The aim of this search is to find the share of Si replaced by Ti at which the formation energy of SiO2 (P3_121) reaches -2.93 eV/atom, within 0.01 eV/atom. Each setting is checked by a calculation with PBEsol in VASP. Runs are possible only at the following settings: 0, 33.3, 66.7 and 100 %.

The initial run is made at 100 % and returns -3.04 eV/atom. With the starting setting at the edge of what is available and its result below the target, the search can only proceed in one direction. It moves to 66.7 %, where the calculation returns -2.98 eV/atom. A straight line through the last two runs reaches the target at about 39 %. The nearest available setting is 33.3 %, which gives -2.93 eV/atom. This meets the target within the allowed tolerance, and the search ends with three runs in total.